Task: find which of 14 crystals of four elements has a mean nearest-neighbour distance of 2.897 Å, within 0.030 Å. Mean nearest-neighbour distance calculated one candidate at a time with PET-OMat-S in UPET 0.3.1. Mean atomic mass of each candidate, already known:

```
candidate    structure  mean atomic mass (u)
CrWCN            I-4m2                  65.5
Y3Sc3FeSb2        Amm2                  77.9
Sc2AlInN4         Cmmm                  36.0
Y2MgSiS6         P-6m2                  42.3
HfVSiC             R3m                  67.4
Na6VWO8             P2                  31.3
Na3BSe2S            Cc                  38.5
Ta3Nb3P5C          R32                  82.4
TaNb3C2N2           Cm                  64.0
MnFe2Ni8Pt        P4mm                  69.3
LiCuB2C2         P-3m1                  19.4
LaNiSnH2      P6_3/mmc                  63.7
Li2Ga2TeSe3       Fmm2                  64.7
In4SbAsP2           Pm                  89.7
```

Earlier results for crystals of four elements show that a higher mean atomic mass mostly goes with a larger mean nearest-neighbour distance. This guides the choice of candidates here.

1. Y2MgSiS6 first. Result 2.462 Å.
2. Below target, so higher mean atomic mass next: Y3Sc3FeSb2, mean atomic mass 77.9 u, gives 2.893 Å.

Accepted as the crystal looked for. Total: two runs.